Matching a required effective hole mass within a set of crystals of space group P4/mmm

Using GPAW 26.7.0 at the PBEsol level, I search 14 crystals of space group P4/mmm for an effective hole mass of 0.510 mₑ, with a tolerance of 0.050 mₑ, calculating one candidate at a time.

I start from the band gap values of the candidates, known from earlier calculations and collected in the following table.

| candidate | band gap (eV) |
|---|---|
| NaTlCl2 | 2.7 |
| LiTlI2 | 1.4 |
| Tl2SnPbF6 | 0.7 |
| SrLi4Se2I2 | 2.0 |
| TiSn3O6 | 1.2 |
| NaScTi2O6 | 1.4 |
| KScTi2O6 | 1.8 |
| Li2SnPbI6 | 0.4 |
| TiGe3O6 | 1.8 |
| SrZrAl2O6 | 1.7 |
| Al2GaF9 | 4.9 |
| Cs2SnPbBrCl5 | 0.8 |
| LaScAl2O6 | 2.0 |
| LaH2F | 1.9 |

Since earlier results for crystals of space group P4/mmm mostly pair a larger band gap with a larger effective hole mass, I use the band gap to pick which candidate to try.

1. Cs2SnPbBrCl5 is calculated first and gives 0.095 mₑ.
2. With the result below the target, I move to LiTlI2, whose band gap of 1.4 eV is larger. The calculation gives 0.488 mₑ.

This crystal matches the target of 0.510 mₑ within the tolerance, so it is the one I was looking for. The search took two runs.